Task: determine the biaxial strain in the (100) plane for which the mean nearest-neighbour distance of Mg2MnSe3 (Immm) equals 2.700 Å to within 0.001 Å, using PBEsol calculations in VASP. We may carry out runs at -1, 0, +1 and +2 % and at no intermediate or additional settings.

At +1 % the result is 2.696 Å.

The current result is too low. Given that stretching a crystal usually moves its atoms apart, +2 % is the sensible next choice, and it yields 2.700 Å.

That lies within the tolerance, and the search is complete after two runs.